For Zr5Te4 (I4/m), we look for the share of Zr replaced by Ta that brings the density of states near the Fermi level to 0.606 states/eV per atom, allowing a tolerance of 0.007 states/eV per atom. Each run is a calculation with r2SCAN in the unnamed plane-wave code. It is worth stating the constraint explicitly: the only settings available for runs are 0, 4, 6.67 and 10 %.

Starting at 6.67 %, we find 0.567 states/eV per atom. We are too low, but one run does not show which direction raises the value. A second run at 10 % gives 0.533 states/eV per atom. If we draw a straight line through the last two points, it meets the target near 2.9 %. We take 4 %, the closest setting we have, and obtain 0.592 states/eV per atom. Since the change went the right way but not far enough, the next run is at 0 %. It gives 0.626 states/eV per atom. Here the search ends without a match. The settings 0 % and 4 % are neighbours, and the target of 0.606 states/eV per atom falls between their results, but neither result lies within the tolerance. The closer of the two is 4 %, at 0.592 states/eV per atom. A straight line between the two results would reach the target at about 2.4 %.